For W (bcc), we search for the thickness of a film with (110) faces at which the mean nearest-neighbour distance equals 2.7146 Å within 0.0040 Å. All runs use MACE-MPA-0 in MACE. Runs are possible at 4.5, 8.9, 13.4 and 17.9 Å, and at no other setting.

A first run at 4.5 Å returns 2.6538 Å. The first run uses the extreme setting and gives a value that is too low. Only settings on one side remain, so the search moves to 13.4 Å, which gives 2.7250 Å.

The runs at 4.5 Å and 13.4 Å bracket the target. We try 8.9 Å in between and obtain 2.7125 Å. We accept this result, since it falls within the tolerance around the target 2.7146 Å. The search ends after three runs.